We have 11 films that contain sulfur, and we want to find one with an electron affinity of 5.0 eV, within 0.1 eV. The electron affinity is calculated with LDA in Quantum ESPRESSO, one candidate at a time. The atomic positions and cell shapes come from an earlier relaxation with r2SCAN.

Here are the candidates together with their band gaps, taken from earlier calculations.

```
candidate       crystal structure    film  band gap (eV)
K2S(111)             antifluorite  12.7 Å            2.0
Zn2BeS3(11-20)               P3m1   3.7 Å            3.3
CsCSN(100)                   Pnma  15.9 Å            4.0
LaSO(110)                    Cmce  10.7 Å            1.7
Ba2S3(110)                 I4_1md   8.3 Å            2.0
CdHgS2(11-20)                 R3m   8.3 Å            1.0
ZnS(10-10)               wurtzite  13.1 Å            2.1
Cd2TeS(11-20)                 R3m   8.7 Å            1.3
Mg3Se2S(11-20)               P3m1   8.3 Å            2.7
HgPbS2(11-20)                 R3m   8.2 Å            1.3
TlBS3(010)                 P2_1/c  17.6 Å            1.6
```

Earlier calculations on films that contain sulfur show a trend that guides our choice: crystals of this kind with a larger band gap mostly have a smaller electron affinity.

Our first choice is Zn2BeS3(11-20), and the calculation gives 3.3 eV. Too low, so next comes K2S(111) with a smaller band gap of 2.0 eV, giving 1.5 eV. Against our expectation, K2S(111) lands further from the target. This reminds us that the band gap is not the whole story. We carry on with the search. Since the value is too low, a crystal with a smaller band gap is chosen next. This is CdHgS2(11-20), with 1.0 eV, and it gives 5.0 eV. This lies close enough to 5.0 eV, so the search ends with this crystal after three runs.